Screening films that contain indium by ionisation energy

Which crystal, of 10 films that contain indium, reaches an ionisation energy of 5.145 eV, within 0.010 eV? Candidates are calculated singly with r2SCAN in GPAW 26.7.0.

Each candidate's mean nearest-neighbour distance is already known from earlier calculations, as listed below.

\begin{tabular}{lrrr}
\hline
candidate & crystal structure & film & mean nearest-neighbour distance (Å) \\
\hline
AlIn2As3(100) & I-4m2 & 6.3 Å & 2.55 \\
GaIn2Sb2As(11-20) & P3m1 & 8.8 Å & 2.64 \\
Ga2InAs3(010) & Cmc2\_1 & 3.5 Å & 2.44 \\
InAgSe2(11-20) & P3m1 & 6.4 Å & 2.55 \\
In2AsP(11-20) & R3m & 6.3 Å & 2.56 \\
In2AsN(100) & Pmn2\_1 & 5.8 Å & 2.23 \\
Ga2InSbAs2(100) & Imm2 & 4.2 Å & 2.48 \\
InP(11-20) & wurtzite & 6.2 Å & 2.53 \\
InAs(110) & zinc blende & 8.6 Å & 2.62 \\
InCl(100) & Cmcm & 8.6 Å & 2.81 \\
\hline
\end{tabular}

Earlier results for films that contain indium show that those with a larger mean nearest-neighbour distance mostly have a lower ionisation energy. This guides the choice of candidate.

The first candidate is Ga2InSbAs2(100), with an ionisation energy of 5.269 eV. That is too high, so the next candidate has a larger mean nearest-neighbour distance: In2AsP(11-20), at 2.56 Å. It gives 5.274 eV. The result for In2AsP(11-20) moved away from the target, against the rule of thumb. So the mean nearest-neighbour distance is not all that counts. The search continues. Since the value is too high, GaIn2Sb2As(11-20) is tried next for its larger mean nearest-neighbour distance of 2.64 Å. It gives 4.878 eV. The last two results, joined by a straight line, reach the target at a mean nearest-neighbour distance of about 2.59 Å. Of those left, InAs(110) (2.62 Å) is closest. It gives 5.143 eV. A match. Search finished after four runs.